Task for FeB4 (Pnnm): tune the pressure until the volume per atom hits 6.971 Å³, within 0.010 Å³. All runs use PET-OMAD-S in UPET 0.3.1. We can run the calculations only at 0, 2.5, 5, 7.5 and 10 GPa.

We begin with 0 GPa, which yields 7.038 Å³. So far the value is too high, and pressure lowers the volume per atom. This points to 2.5 GPa as the next setting. It gives 6.970 Å³. That is within the tolerance. The search takes two runs in total.